At which biaxial strain in the (100) plane does the effective hole mass of NaLiAl2O4 (Pc) come to 2.870 mₑ, within a tolerance of 0.020 mₑ? This is established through calculations with PBE using VASP 6.6.1. Only the settings -2, -1, 0 and +1 % are accessible to calculation.

At 0 %, the first run produces a value of 2.977 mₑ. The result lies above the target. Since one run alone does not show which way to go, a further calculation follows at -1 %. It yields 3.073 mₑ. A linear estimate based on the last two results places the target near +1.1 %. The run is therefore made at +1 %, the closest available setting, and yields 2.857 mₑ. The target is thereby reached within the tolerance, and the search closes after three runs.